Among 13 crystals with the rock-salt structure, one with a density of states near the Fermi level of 0.16 states/eV per atom is sought, within 0.02 states/eV per atom. The density of states near the Fermi level comes from vdW-DF-C09 runs in SIESTA, one candidate after the other. Known values of the mean nearest-neighbour distance, from earlier calculations:

| candidate | mean nearest-neighbour distance (Å) |
|---|---|
| GaSe | 2.75 |
| BiSe | 3.07 |
| GaBi | 2.98 |
| TiSi | 2.53 |
| TiN | 2.11 |
| SiC | 2.04 |
| SnSb | 3.07 |
| ScSe | 2.71 |
| SnAs | 2.89 |
| TiC | 2.15 |
| InTe | 3.11 |
| NbN | 2.20 |
| GaSb | 2.89 |

Earlier results for crystals with the rock-salt structure suggest that a larger mean nearest-neighbour distance usually comes with a higher density of states near the Fermi level. The search uses this. Starting with SnAs gives 0.32 states/eV per atom. Since the value is too high, TiSi is tried next for its smaller mean nearest-neighbour distance of 2.53 Å. It gives 0.29 states/eV per atom. The result exceeds the target, so a crystal with a smaller mean nearest-neighbour distance follows. NbN, with 2.20 Å, gives 0.49 states/eV per atom. NbN goes against the rule of thumb: its result lies further from the target. The mean nearest-neighbour distance alone does not decide. The search goes on. Since the value is too high, SiC is tried next for its smaller mean nearest-neighbour distance of 2.04 Å. It gives 0.16 states/eV per atom. A match. Search finished after four runs.